Screening films with (100) faces for a given work function

I went looking among 10 films with (100) faces for one with a work function of 4.61 eV (tolerance 0.07 eV), running Quantum ESPRESSO with PBEsol on one candidate after another.

The table below lists the mean nearest-neighbour distance of each candidate, which I took from earlier calculations.

| candidate | crystal structure | film | mean nearest-neighbour distance (Å) |
|---|---|---|---|
| Hf5NbN6(100) | C2/m | 9.5 Å | 2.1597 |
| NiCu2(100) | Immm | 3.7 Å | 2.3884 |
| MnFe3Co(100) | – | 11 Å, Mn at the surface | 2.4076 |
| LiZr(100) | P4/nmm | 4.5 Å | 2.9516 |
| BaNiAgP2(100) | I-4m2 | 8.2 Å | 2.4483 |
| TiGe2(100) | Fddd | 5.0 Å | 2.5068 |
| ZrSi(100) | Pnma | 6.9 Å | 2.5461 |
| Pd2SiGe(100) | Pmn2_1 | 7.0 Å | 2.4080 |
| Ca2CuCl2O2(100) | I4/mmm | 3.8 Å | 2.2519 |
| Co2NiSi6(100) | Immm | 5.7 Å | 2.2847 |

For films with (100) faces, previous results suggest that a larger mean nearest-neighbour distance tends to mean a smaller work function, and I picked candidates accordingly. I began with LiZr(100) and found a work function of 3.33 eV. Too low. Next I took ZrSi(100), whose mean nearest-neighbour distance is smaller (2.5461 Å), and got 2.78 eV. The result for ZrSi(100) moved away from the target, against the rule of thumb, so the mean nearest-neighbour distance clearly isn't all that counts. I carried on with the search. As the last result was too low, the search moved to a smaller mean nearest-neighbour distance and took Ca2CuCl2O2(100) (2.2519 Å), giving 5.35 eV. A linear estimate from the two latest results gives a mean nearest-neighbour distance near 2.3366 Å. I picked NiCu2(100), whose mean nearest-neighbour distance of 2.3884 Å is closest, and found 4.60 eV. That makes this the crystal I was after, matching 4.61 eV closely enough.